**Setting the density of LaC2 (I4/mmm) by adjusting the pressure**

This search targets a density of 5.854 g/cm³ (within 0.020 g/cm³) for LaC2 (I4/mmm) by varying the pressure. All runs use PBEsol in VASP. I could only run calculations at 0, 2.5, 5, 7.5 and 10 GPa, so the answer is restricted to these settings.

A first calculation at 0 GPa results in 5.476 g/cm³. At this point my result was too low. It is known that pressure raises the density, so the next setting I chose was 2.5 GPa, and it yielded 5.609 g/cm³. From a linear estimate based on the last two runs, I expect the target near 7.1 GPa. I run the closest available setting, 7.5 GPa, and obtain 5.847 g/cm³. This is close enough to 5.854 g/cm³ to meet the tolerance, and I stopped there.

The runs are summarized below in the order in which they were made.

| pressure (GPa) | density (g/cm³) |
|---|---|
| 0 | 5.476 |
| 2.5 | 5.609 |
| 7.5 | 5.847 |